## A worked search: matching a target longitudinal speed of sound among crystals that contain silicon

We want to find, among 13 crystals that contain silicon, a crystal with a longitudinal speed of sound of 6.7 km/s, allowing 0.2 km/s either way. The longitudinal speed of sound is calculated for one candidate after another with PET-MAD-S 1.6 in UPET 0.3.1. Before we start, it helps to look at the volume per atom of each candidate, which is known from earlier calculations.

```
candidate            volume per atom (Å³)
HfMoSiN (R3m)                       13.72
TaMoSi2 (R-3m)                      16.16
TaSiC2 (R3m)                        12.22
HfSi4C5 (Cm)                        11.31
Si7SnC8 (P3m1)                      11.06
SiSnC (P3m1)                        17.30
Cd2Cu4Si2Te7Se (P1)                 27.65
TaSi (Cmmm)                         15.72
VW2Si4Ge2 (Fmmm)                    13.65
TiVSi2 (R-3m)                       15.22
Si5Ge4SnC2 (Cm)                     18.10
ZnCu3SiSn3P8 (C2)                   20.56
Li4La4SiGe5 (Cm)                    21.67
```

For crystals that contain silicon, earlier results suggest that a larger volume per atom usually goes with a lower longitudinal speed of sound. This helps us decide which candidate to try.

1. The first candidate is SiSnC, and its longitudinal speed of sound comes out as 6.2 km/s.
2. To bring the value up toward the target, we try TaSi, with a smaller volume per atom of 15.72 Å³. The result is 5.1 km/s.
3. The rule of thumb did not hold for TaSi, whose result moved away from the target. Other things besides the volume per atom play a role, so the search goes on. We are below the target, so we go to HfSi4C5, whose volume per atom of 11.31 Å³ is smaller. This gives 8.3 km/s.
4. If the volume per atom and the result were linked by a straight line, the target would sit at about 13.52 Å³. We choose VW2Si4Ge2, whose volume per atom of 13.65 Å³ is closest, and get 6.5 km/s.

We are now close enough to the target of 6.7 km/s, and this crystal is the one we wanted.